We searched among 12 crystals of four elements for one with an effective electron mass of 0.65 mₑ, within 0.05 mₑ, calculating the effective electron mass with PBE in CP2K for one candidate at a time.

For each candidate, the minimum direct gap obtained in earlier calculations is given in the table below.

| candidate | structure | minimum direct gap (eV) |
|---|---|---|
| MgCd2WO6 | I4/m | 1.712 |
| Sc2TiPbO6 | Pmn2_1 | 2.238 |
| ScAlGa2Se6 | R3 | 0.571 |
| Sr3HfTi2O9 | P4/mmm | 2.159 |
| ZrTa2CdO8 | Cm | 3.350 |
| TiGe2SnO6 | Amm2 | 1.714 |
| ZrTiSn2O8 | I-4 | 2.201 |
| ScAlGa4N6 | P3m1 | 2.197 |
| Na2AuBr2Cl | P3m1 | 1.167 |
| MgZrTa2O8 | Cm | 3.330 |
| Zn6Al3GaO12 | Cm | 1.466 |
| Li2MoSnO6 | R3 | 2.377 |

Among crystals of four elements, earlier results indicate that a larger minimum direct gap is mostly accompanied by a larger effective electron mass. This relation was used to select the next candidate.

1. The search started with ZrTiSn2O8, whose effective electron mass comes out as 0.72 mₑ.
2. The value exceeds the target, and we therefore selected Sr3HfTi2O9, whose minimum direct gap of 2.159 eV is smaller. Its calculation gives 0.65 mₑ.

The crystal thus meets the target of 0.65 mₑ within the tolerance and is the one the search was aimed at.